# Searching crystals of space group P31m that contain oxygen for a crystal with a wanted lattice parameter c

This search covers 9 crystals of space group P31m that contain oxygen and targets a lattice parameter c of 5.51 Å within 0.03 Å. The lattice parameter c is calculated for each candidate in turn, with SevenNet-0 in SevenNet.

The mean atomic mass is already known for each candidate and is listed below.

| candidate | mean atomic mass (u) |
|---|---|
| Na2SO | 23.5 |
| LuY2Bi3O9 | 74.9 |
| Lu2YBi3O9 | 80.7 |
| Mg2Zn3CdO6 | 37.8 |
| MgCd5O6 | 56.9 |
| Mg3Zn2CdO6 | 34.3 |
| MgZn3Cd2O6 | 45.1 |
| MgZn5O6 | 37.3 |
| Na2SeO | 35.2 |

Earlier results for crystals of space group P31m that contain oxygen show that those with a higher mean atomic mass mostly have a larger lattice parameter c, which guides our choice among them.

LuY2Bi3O9 comes first, and its lattice parameter c is 6.00 Å. To bring the value down, the search moves to a lower mean atomic mass and takes MgZn3Cd2O6 (45.1 u), which gives 5.49 Å. The search ends here, since this crystal is the one that matches 5.51 Å.